Here the aim is to adjust the biaxial strain in the (0001) plane until the density of SiC (P6_3mc) comes within 0.010 g/cm³ of 3.136 g/cm³. Each run is a calculation with PBEsol in VASP. It should be kept in mind that runs are possible at 0, +1.5, +3 and +4.5 % and at no other settings.

The first run, at 0 %, gives 3.216 g/cm³. The current value is too high. From physics we expect the following: stretching a crystal usually lowers its density. Following this, we continue with +3 % and obtain 3.050 g/cm³. A straight line through the last two results reaches the target at about +1.4 %. The nearest available setting is +1.5 %, which gives 3.131 g/cm³. The result meets the target of 3.136 g/cm³ within the tolerance, and no further runs are needed.